## Mean nearest-neighbour distance of TiSiO4 (Cmmm) as a function of strain along [100] under uniaxial stress

The question is: what strain along [100] under uniaxial stress brings the mean nearest-neighbour distance of TiSiO4 (Cmmm) to 1.828 Å, to within 0.001 Å? The calculations use PBE in VASP 6.6.1. The available settings are -2.25, -1.5, -0.75 and 0 %. Values between them cannot be run.

The first setting tried is 0 %, which gives 1.840 Å.
At this point the result is too high. It is known that stretching a crystal usually moves its atoms apart. Applying this, the next setting is −1.5 %, and the run gives 1.828 Å.
This result is within the tolerance, and the search ends after two runs.